We now seek, among 16 crystals that contain zinc, a crystal with a band gap of 1.931 eV, allowing 0.090 eV. The band gap is obtained with LAK in VASP 6.6.1 for one candidate after another. The geometry of each crystal comes from an earlier relaxation with PBE, which is a different method from the one used here. Before any calculation, we have the mean atomic mass of each candidate, as listed below.

| candidate | mean atomic mass (u) |
|---|---|
| Cs2Zn3TeN2 (P6/mmm) | 77 |
| ScZnTlC2 (P-4m2) | 68 |
| Hf3Zn4W3 (Amm2) | 135 |
| Mg3ZnO4 (Cmmm) | 25 |
| ZnPb3Se2S2 (I4/mmm) | 114 |
| Zn3CdO4 (Cm) | 47 |
| MgZn3O4 (Cc) | 36 |
| Mg3ZnSe2S2 (I4/mmm) | 45 |
| CaNdTaZnO6 (F-43m) | 53 |
| Zn6B2C3O3 (Pmm2) | 36 |
| ZnO (P6_3mc) | 41 |
| ZnHgBiI (P3m1) | 150 |
| ZnSe (P6_3mc) | 72 |
| Zn2HgO3 (C2) | 63 |
| ZnHg3Te3Se (R3m) | 141 |
| Mg2ZnGeO4 (R3m) | 31 |

Within crystals that contain zinc, earlier results show a higher mean atomic mass mostly paired with a smaller band gap, and this is what guides the choice here. First we calculate Cs2Zn3TeN2, which gives 0.617 eV. This is too low, so the next candidate should have a lower mean atomic mass: Mg2ZnGeO4, with a mean atomic mass of 31 u. It gives 2.130 eV. This is too high, so the next candidate should have a higher mean atomic mass: MgZn3O4, with a mean atomic mass of 36 u. It gives 1.958 eV. This crystal satisfies the search, which ends here after three runs.